Search among 9 films that contain strontium for one with an ionisation energy of 5.8 eV, with a tolerance of 0.2 eV. The ionisation energy of each candidate is calculated in turn, with PBE0@PBE in GPAW. Structures were relaxed beforehand with PBEsol. Earlier calculations already give the band gap of every candidate, listed below.

| candidate | crystal structure | film | band gap (eV) |
|---|---|---|---|
| BaSrO2(110) | P4/mmm | 5.4 Å | 3.6 |
| SrMgO2(001) | Pnma | 16.3 Å | 5.2 |
| SrCaF4(101) | P4/mmm | 12.9 Å | 9.2 |
| BaSrZr2O6(100) | I-42m | 8.7 Å | 6.0 |
| NaSrAs(10-10) | P-62m | 20.2 Å | 1.7 |
| Sr2MgB2O6(100) | C2/m | 3.9 Å | 4.9 |
| SrLi4P2(10-10) | R-3m | 6.1 Å | 1.3 |
| SrSnS3(010) | Pnma | 5.8 Å | 3.3 |
| SrF2(110) | fluorite | 10.2 Å | 8.2 |

Within films that contain strontium, earlier results mostly pair a larger band gap with a higher ionisation energy. The selection follows this. Starting with SrCaF4(101), the result is 10.0 eV. Too high. Next is BaSrO2(110), which has a smaller band gap (3.6 eV), giving 4.4 eV. A linear estimate from the last two results places the target near a band gap of 5.0 eV. The closest remaining candidate is Sr2MgB2O6(100) (4.9 eV), which gives 5.8 eV. Close enough to 5.8 eV. This crystal is the one, found after three runs.